Calculations with PBE+D3(BJ) in VASP 6.6.1 are used to determine the biaxial strain in the (0001) plane at which Sn3Se5S (P3m1) reaches a density of 5.72 g/cm³, allowing a deviation of 0.01 g/cm³. Calculations are available only at -2, -1, 0, +1 and +2 %, so the answer can be given only in terms of these settings.

The first setting tried is 0 %, which gives 5.76 g/cm³. The present value is too high. Given that stretching a crystal usually lowers its density, the appropriate step is towards +1 %, and the run at that setting returned 5.72 g/cm³. This lies within the tolerance of the target, and the search therefore ends here.